# Finding the strain along [010] under uniaxial stress that gives MgZnO2 (Cm) a chosen band gap

The question was at which strain along [010] under uniaxial stress the band gap of MgZnO2 (Cm) reached 1.908 eV, within 0.002 eV. We answered it with TPSS calculations in VASP 6.6.1. We did not relax the structures here. That had been done earlier with r2SCAN. We could run the calculations at -2.4, -1.2, 0, +1.2 and +2.4 % and at no other settings.

First we tried 0 %. That gave 1.882 eV. This was too low. With one run only, the direction was unknown. A run at -1.2 % gave 1.856 eV. From the last two runs, a straight line gave about +1.2 %. We took +1.2 %, the closest available. It gave 1.908 eV. The result was close enough to the target of 1.908 eV. The search ended after three runs.